This search looks for the share of Nb replaced by Ta that gives NbW (Amm2) a lattice parameter b of 4.532 Å, with a tolerance of 0.002 Å. All runs use LDA in SIESTA. Runs are available only at 0, 16.7, 66.7, 83.3 and 100 %.

Starting at 16.7 % gives a value of 4.514 Å. The first value falls short of the target. A run at 66.7 % is needed to show the direction and yields 4.522 Å. Since the target was not yet reached, the search goes further to 83.3 %, which gives 4.531 Å. This lies within the tolerance of the target, so the search ends.